## Ba2TaBiO6 (R-3): determination of the biaxial strain in the (0001) plane that yields a specified in-plane stress

The aim is to find the biaxial strain in the (0001) plane at which the in-plane stress of Ba2TaBiO6 (R-3) reaches 1.993 GPa, within 0.400 GPa. This is determined by calculations with PBEsol in the unnamed plane-wave code. Of all conceivable settings, runs are possible only at -1.6, -0.8, +0.8 and +1.6 %.

The first run, at +1.6 %, gave 3.676 GPa. Because more stretching needs more tensile stress, a result that is too high indicates on which side the next setting lies. +0.8 % was therefore run, giving 1.850 GPa.

With this result inside the tolerance, the search was concluded after two runs. If exactly 1.993 GPa is required, interpolation between the runs gives a setting of about +0.863 %.